# Determination of the strain along [100] under uniaxial stress that yields a target density in TaNb4VC2N4 (Cm)

We determine the strain along [100] under uniaxial stress at which the density of TaNb4VC2N4 (Cm) reaches 8.946 g/cm³ to within 0.007 g/cm³, using PBEsol calculations performed with CP2K 2026.2. The available runs are restricted to settings of -1, 0, +1 and +2 %.

We begin at 0 %, which gives 8.998 g/cm³. The value obtained so far is too high. Since stretching a crystal usually lowers its density, the next run used +1 %, which gave 8.950 g/cm³. This falls within the tolerance, and the search is accordingly concluded.